For MgSiO3 (C2/c), the share of Mg replaced by Zn is varied until the band gap is 4.07 eV within 0.03 eV. Each run is a PBEsol calculation in GPAW. Calculations are available at 0, 25, 50, 75 and 100 % and at no other settings.

Run one is at 0 % and gives 4.53 eV. 25 % comes next, because the first run, made at an extreme setting, gave too high a value and left settings on one side only. Result: 4.08 eV. Close enough to 4.07 eV, and the search stops here.